Dependence of the density of TaNb (CsCl type) on share of Ta replaced by Mo

The share of Ta replaced by Mo is sought at which TaNb (CsCl type) has a density of 10.364 g/cm³, with a tolerance of 0.200 g/cm³. Calculations with PET-OMat-S in UPET decide the question. Only the settings 0, 33.3, 66.7 and 100 % can be computed.

The first run, at 0 %, gives 12.449 g/cm³. An extreme setting was used first and gave a value above the target. The search is thus confined to the settings on the opposite side, of which 66.7 % is taken next. It yields 10.392 g/cm³. The deviation from 10.364 g/cm³ is within the tolerance. The search is complete after two runs.